Searching crystals that contain sulfur for a wanted minimum direct gap

We looked for a crystal among 9 crystals that contain sulfur whose minimum direct gap is 2.6 eV, within 0.1 eV, calculating one candidate at a time using PBE in Quantum ESPRESSO 7.5. The geometries used here come from an earlier relaxation with r2SCAN, not with the method that produced the tabulated values. For each candidate the mean atomic mass is already known. It is listed here.

```
candidate      structure  mean atomic mass (u)
PdPbS2              Imma                 94.44
Ge2Sn6Te2Se5S         Pm                 96.23
GeSnSeS              R3m                 75.59
ZnS               P6_3mc                 48.72
ZrGe2S2O4             P1                 40.51
Zn2Cd3Se2S3           Cm                 72.21
Rb2Y2S3O              Pm                 57.62
BaCu2S2           I4/mmm                 65.71
Zn3CdTe2S2          Cmm2                 78.48
```

Earlier data on crystals that contain sulfur point the way here. Those with a higher mean atomic mass mostly show a smaller minimum direct gap. The search begins with Ge2Sn6Te2Se5S, which gives 0.9 eV. That is too low, so a crystal with a lower mean atomic mass comes next: BaCu2S2, with a mean atomic mass of 65.71 u. It gives 0.5 eV. Contrary to the rule of thumb, BaCu2S2 took the value further from the target. The mean atomic mass is evidently not the only factor, so the search carries on. Since the value is too low, the next candidate should have a lower mean atomic mass. That is ZrGe2S2O4, at 40.51 u, and it yields 2.6 eV. The search is finished: this is the crystal that was sought, found after three runs.